### Tuning the mean nearest-neighbour distance of SiO2 (P6_222) through the biaxial strain in the (11-20) plane

The question for SiO2 (P6_222) is this: at which biaxial strain in the (11-20) plane does its mean nearest-neighbour distance come to 1.6000 Å, within 0.0005 Å? Calculations with non-SCC DFTB in DFTB+ will tell us. Here the choice is limited: a run can be performed at 0, +1, +2 and +3 %, and at no other setting.

Our first run is made at 0 % and returns 1.5891 Å.

To correct a value that is too low, we use the fact that stretching a crystal usually moves its atoms apart. It points to +2 % as the next setting, for which we find 1.5960 Å.

Fitting a straight line to the last two points, we expect the target at about +3.2 %, so the next run is at +3 %, the nearest available setting. It yields 1.6000 Å.

That falls within the tolerance, so no further runs are needed, and the search is complete after three runs.